This search covers 9 crystals that contain gadolinium. The goal is a maximum zone-centre phonon frequency without LO shift of 462 cm⁻¹, within 20 cm⁻¹. Each candidate is calculated in turn with SevenNet-0 in SevenNet 0.13.0.

For reference, the table gives the mean nearest-neighbour distance of all candidates. The numbers are from earlier calculations.

| candidate | mean nearest-neighbour distance (Å) |
|---|---|
| Gd2AuBi4 (P-4m2) | 3.079 |
| Gd2O3 (P-3m1) | 2.326 |
| Gd2GaAu2Sb (P-6m2) | 2.855 |
| GdS (rock salt) | 2.802 |
| GdMn2AlAs (I4mm) | 2.547 |
| GdLu4Y3O12 (Pm) | 2.205 |
| GdGaO3 (R-3c) | 2.050 |
| Gd2AuSb4 (P-4m2) | 2.982 |
| LaGdO3 (P3m1) | 2.367 |

The choice of candidate relies on earlier results for crystals that contain gadolinium. In those results, the maximum zone-centre phonon frequency without LO shift is mostly lower where the mean nearest-neighbour distance is larger.

The first crystal tried is GdLu4Y3O12, with a maximum zone-centre phonon frequency without LO shift of 640 cm⁻¹. The value is too high. The next crystal, GdMn2AlAs, has a larger mean nearest-neighbour distance of 2.547 Å. The result is 345 cm⁻¹. By a straight line through the last two results, the target lies near a mean nearest-neighbour distance of 2.411 Å. The next candidate is LaGdO3, with 2.367 Å. It gives 447 cm⁻¹. The search is complete after three runs. This crystal meets the target.